Using MACE-MPA-0 in MACE, the estimated Vickers hardness is calculated for candidates from a set of 10 crystals of space group Amm2, one after another, until one reaches 6.4 GPa within 0.1 GPa.

Values of the bulk modulus for the candidates are known from earlier calculations and are collected below.

| candidate | bulk modulus (GPa) |
|---|---|
| Al4P3N | 98 |
| Al2In4B2SbAs7 | 60 |
| AlGa3Sb2As2 | 53 |
| Ga3BP3N | 66 |
| Al3GaSb2As2 | 58 |
| Ga2In2Sb3As | 45 |
| Al4SbAs3 | 71 |
| Al2In2SbAs3 | 57 |
| Al4AsP3 | 95 |
| Ga3InSb3As | 46 |

For crystals of space group Amm2, earlier results show a general trend: where the bulk modulus is higher, the estimated Vickers hardness is mostly higher. This trend guides the choice. The first calculation is made for Ga3InSb3As and yields 3.3 GPa. Because the last result is too low, the search moves to a crystal with a higher bulk modulus, namely Al4AsP3 (95 GPa). The result is 6.4 GPa. This crystal meets the target of 6.4 GPa within the tolerance, and the search ends after two runs.